### A target maximum zone-centre phonon frequency without LO shift among crystals that contain antimony

The goal is to find, among 8 crystals that contain antimony, a crystal with a maximum zone-centre phonon frequency without LO shift of 223 cm⁻¹. A deviation of 10 cm⁻¹ is accepted. The maximum zone-centre phonon frequency without LO shift of each candidate is computed separately with PBE in the unnamed plane-wave code. Earlier calculations give the mean nearest-neighbour distance for every candidate. The following table lists them.

| candidate | structure | mean nearest-neighbour distance (Å) |
|---|---|---|
| Al4SbAsP2 | Pm | 2.437 |
| Ga4SbAs2P | Amm2 | 2.464 |
| AlGaSbP | P3m1 | 2.469 |
| Ga2SbP | R3m | 2.465 |
| Li2TaSbO6 | R-3 | 1.980 |
| RhSb3 | Im-3 | 2.645 |
| BaSb2O6 | P-31m | 2.105 |
| Al4SbAs2P | Cm | 2.458 |

Earlier results for crystals that contain antimony show that those with a larger mean nearest-neighbour distance mostly have a lower maximum zone-centre phonon frequency without LO shift. This trend guides the choice of candidates.

1. The first candidate is Al4SbAs2P. Its maximum zone-centre phonon frequency without LO shift comes out as 400 cm⁻¹.
2. The result exceeds the target. So we choose RhSb3, whose mean nearest-neighbour distance is larger at 2.645 Å. Its result is 219 cm⁻¹.

This crystal meets the requirement. The search ends after two runs.